For CuAgHgI4 (P222), runs with PBE in Quantum ESPRESSO 7.5 search for the biaxial strain in the (100) plane that brings the volume per atom to 37.537 Å³, within 0.030 Å³. Sampling is restricted to 0, +0.8, +1.6 and +2.4 %, with nothing in between.

Starting at +0.8 % yields 37.752 Å³. The value so far is too high. Since stretching a crystal usually gives it more volume, the next run moves to 0 %, which gives 37.523 Å³. This falls within the tolerance, so the search for 37.537 Å³ ends with two runs.